The question was which of 10 crystals of space group Cm has a band gap of 0.767 eV, to within 0.100 eV. I calculated the band gap for one candidate at a time with PBEsol in GPAW. These calculations start from structures relaxed earlier with r2SCAN.

Here are the candidates with their mean atomic mass, which we already know:

\begin{tabular}{lr}
\hline
candidate & mean atomic mass (u) \\
\hline
Si4GeSn3 & 67.6 \\
AlIn3N4 & 53.4 \\
AlGaIn4N6 & 53.3 \\
Al5InN6 & 27.8 \\
Al6SbAs3P2 & 47.5 \\
In3SbAs2 & 102.7 \\
Sc2SiSnO7 & 31.7 \\
Al5As4P & 46.6 \\
Ca5MgSe6 & 58.2 \\
W3MoSi7Ge & 76.4 \\
\hline
\end{tabular}

For crystals of space group Cm, previous results suggest that where the mean atomic mass is higher, the band gap is mostly smaller. I let that guide the search.

AlGaIn4N6 was calculated first and gave a band gap of 0.642 eV. Since the result is below the target, I picked Al5As4P, whose mean atomic mass is lower, at 46.6 u. It came out at 1.349 eV. Since the result is above the target, I picked Al6SbAs3P2, whose mean atomic mass is higher, at 47.5 u. It came out at 0.816 eV. This crystal fits the target, so no further candidates needed checking.